The aim is to identify, among 10 crystals with the wurtzite structure, one with a Debye temperature of 389.2 K within 20.0 K. The candidates are calculated one after the other with PET-MAD-S 1.6+D3(BJ) in UPET.

The mean nearest-neighbour distance of each candidate is known from earlier calculations and is listed in the table below.

```
candidate  mean nearest-neighbour distance (Å)
CdTe                                     2.821
AlN                                      1.882
GaSb                                     2.642
GaN                                      1.940
HgTe                                     2.825
GeC                                      1.969
ZnTe                                     2.629
AlAs                                     2.447
GaP                                      2.346
ZnO                                      1.963
```

In earlier results for crystals with the wurtzite structure, the Debye temperature mostly falls as the mean nearest-neighbour distance rises, a larger mean nearest-neighbour distance going with a lower Debye temperature. This trend guides the selection. For the first candidate, HgTe, the calculation gives 132.7 K. To raise the result, a crystal with a smaller mean nearest-neighbour distance is required, and GaP, with 2.346 Å, is selected. It gives 425.2 K. From a straight line through the two most recent results, a mean nearest-neighbour distance of about 2.405 Å is expected to meet the target. The next candidate is AlAs, whose mean nearest-neighbour distance of 2.447 Å comes closest, and the result is 382.4 K. Since this value lies within the tolerance, the crystal is identified as the one that was sought, three runs having been made in all.